Searching over biaxial strain in the (0001) plane for a target minimum direct gap in ScAlN2 (P-3m1)

I looked for the biaxial strain in the (0001) plane at which ScAlN2 (P-3m1) has a minimum direct gap of 1.28 eV, allowing 0.01 eV either way, and used PBEsol in VASP for every run. The available settings are -0.75, 0, +0.75 and +1.5 %. No runs are possible between or beyond these values.

My first run was at +1.5 %. It gave 1.41 eV. The first run, made at the limit of the available settings, produced a value that was too high. All remaining candidates therefore lay on one side of it, and of these I took +0.75 %, which gave 1.35 eV. A linear estimate from the last two runs points to about -0.13 %. I used 0 %, the closest available setting, and it gave 1.27 eV. Since this lies within the tolerance, no further runs were needed. The search took three runs in total.